Aim: find the biaxial strain in the (001) plane at which SnSiO4 (I4_1md) has a strain normal to the plane of -1.181 %, within 0.100 %. Method: PBEsol, run in VASP 6.6.1. The available settings are -2.4, -1.2, +1.2 and +2.4 %, and no others.

A first run is made at -1.2 %. It gives 0.698 %.

The value so far is too high. Since a crystal that is stretched in a plane usually gets thinner across it, the next setting is +1.2 %, on the side this points to. It gives -0.623 %.

On a linear estimate the target lies at about +2.2 %. The nearest setting that can be used is +2.4 %. It gives -1.183 %.

That meets the target of -1.181 % within the tolerance, so no further runs are needed.